We want the biaxial strain in the (110) plane that brings the band gap of AlGa2As3 (P-4m2) to 0.225 eV. A deviation of up to 0.030 eV is accepted. The runs use PBE+D3(BJ), in VASP. Before these calculations, each crystal structure had been relaxed with PBEsol. We can only run the calculations at 0, +1.5, +3 and +4.5 %.

We start at 0 %. The result is 0.822 eV.

Starting at an extreme setting gave a value that was too high. Only one direction is now open. The next run uses +3 % and returns 0.417 eV.

A linear estimate from the last two points puts the target near +4.4 %. We run at +4.5 %, the closest setting on offer, and get 0.221 eV.

This is close enough: 0.221 eV at +4.5 %. The search is over after three runs.